Among crystals that contain chromium, one crystal with the wanted volume per atom

This search covers 12 crystals that contain chromium. The target is a volume per atom of 12.7 Å³, within 0.5 Å³, calculated with PBE in VASP for one candidate at a time.

The following table lists the mean atomic mass of each candidate, which is already known.

```
candidate           mean atomic mass (u)
Er3Cr4Pd8 (Fm-3m)                  104.1
ZrCr2Pd9 (I4/mmm)                   96.1
LiDy3Cr2Co (Cmcm)                   93.9
La2Cr2In (Pbam)                     99.3
Sr3Cr2Ge2 (Pbcm)                    73.2
CrSbO3 (R32)                        44.4
TmCrSi3 (P6_3/mmc)                  61.0
LiCrO2 (C2/m)                       22.7
Cr2Pd3C (P4_332)                    72.5
Cr2MoSn6 (C222)                    101.4
TaCrCo (P3m1)                       97.3
Mn7CrAs4P2 (Cm)                     57.0
```

For crystals that contain chromium, previous results indicate that the volume per atom is mostly larger where the mean atomic mass is higher. Candidates are chosen accordingly.

For the first candidate, ZrCr2Pd9, the volume per atom is found to be 15.5 Å³. This is too high, so a crystal with a lower mean atomic mass is taken next: Sr3Cr2Ge2, whose mean atomic mass is 73.2 u. It gives 27.8 Å³. The result for Sr3Cr2Ge2 moved away from the target, contrary to the rule of thumb. The mean atomic mass therefore does not decide the matter alone. The search continues. As the value is above the target, LiCrO2 is tried next, having a lower mean atomic mass (22.7 u). It yields 8.8 Å³. Since the result is too low, CrSbO3 is chosen next for its higher mean atomic mass of 44.4 u. The result is 12.6 Å³. With the target at 12.7 Å³, this result is close enough, and the search concludes with this crystal.